I looked for the pressure that brings the volume per atom of FeSi (P2_13) to 10.857 Å³, within 0.040 Å³, using PBE in GPAW and trying one setting after another. The settings open to us are 0, 4, 8, 12 and 16 GPa, and no other values can be run.

The first run, at 12 GPa, gave 10.589 Å³. Since the value was too low and pressure lowers the volume per atom, the sensible next step was 8 GPa. It gave 10.750 Å³. A linear estimate from the last two runs gives roughly 5.3 GPa, and since 4 GPa is the nearest available setting, I ran that and obtained 10.926 Å³. No setting reached the target in the end. 4 GPa and 8 GPa are neighbours among the available settings, and 10.857 Å³ lies between their results, yet neither result falls within the tolerance. The closer of the two is 4 GPa, with 10.926 Å³, and a straight line between them reaches the target at about 5.6 GPa.